### Finding a set effective hole mass among crystals that contain zirconium

Target: an effective hole mass of 1.82 mₑ, within 0.05 mₑ. Candidates: 11 crystals that contain zirconium. Each is calculated in turn with PBEsol in GPAW. Relaxation of the structures was done earlier, with PBE. The table below gives the band gap of every candidate. These values come from earlier calculations.

| candidate | band gap (eV) |
|---|---|
| ZrHfSnO6 (P3m1) | 2.41 |
| Zr2HfTiS8 (P-4m2) | 0.30 |
| ZrSi3Ge2N8 (Pm) | 2.25 |
| BaZrAg2Te4 (Cmm2) | 1.21 |
| ZrHfO4 (Cmmm) | 3.52 |
| ZrTiPb2O6 (I4/m) | 2.08 |
| ZrHfGeO6 (P3m1) | 1.94 |
| ZrSi2GeO8 (Pm) | 1.46 |
| ZrSn3S8 (R-3m) | 0.57 |
| ZrTiSiSnO8 (P-1) | 1.63 |
| LiZrTiBiO6 (Cm) | 2.98 |

The choice follows a trend seen in earlier results for crystals that contain zirconium. There, a larger band gap mostly means a larger effective hole mass. The first candidate is ZrHfO4. Its effective hole mass is 2.01 mₑ. Above the target. A smaller band gap is needed, so LiZrTiBiO6 comes next, with 2.98 eV. Its result is 1.82 mₑ. That matches 1.82 mₑ. Search done after two runs.